### Finding the pressure that gives SrCuPbO3 (Imm2) a chosen mean nearest-neighbour distance

For SrCuPbO3 (Imm2), the mean nearest-neighbour distance should reach 2.1166 Å, within 0.0020 Å. The task is to find the pressure at which this happens. Each run is a PBE+D3 calculation in CP2K. The calculations can only be done at 0, 2.5, 5 and 10 GPa.

The first calculation is at 0 GPa. The result is 2.1632 Å.

So far the result is too high. Since pressure usually brings the atoms closer together, the next setting should be 5 GPa. The run with 5 GPa gives 2.1377 Å.

A linear estimate from the last two runs puts the target near 9.1 GPa. The closest setting I can use is 10 GPa. The result there is 2.1173 Å.

This value is close enough to 2.1166 Å. No further runs are needed.